A crystal with a minimum direct gap of 1.175 eV within 0.100 eV is sought among 13 crystals that contain aluminium. The calculations, performed one candidate at a time, employ r2SCAN in VASP. Structural relaxation preceded the present calculations and was carried out with PBEsol.

Known values of mean atomic mass for the candidates are given below.

```
candidate     structure  mean atomic mass (u)
Al2AsP           Pmc2_1                    40
YAlO3            I4/mcm                    33
Sc2Al2GaN5         R-3m                    28
Al2GaIn2As5         R3m                    73
Al7GaN8              Cm                    23
VAlO4           P-42_1m                    24
AlAuO2             R-3m                    64
AlIn3As2P2           Pm                    73
Sc3Al2GaN6           Cm                    29
KTi2AlO6           Pmm2                    26
ScAl2GaN4         P-42m                    28
AlGaIn2As2P2       Pmm2                    67
LiAl4Cu3O8           C2                    27
```

As earlier results for crystals that contain aluminium show, candidates whose mean atomic mass is higher usually have a minimum direct gap that is smaller. The search is steered by this trend. Calculation of the minimum direct gap of ScAl2GaN4, the first candidate, gives 3.945 eV. This result is too high, so a crystal with a higher mean atomic mass is chosen next: AlGaIn2As2P2, with a mean atomic mass of 67 u. It gives 1.191 eV. This crystal is therefore the one sought, and the search ends after two runs.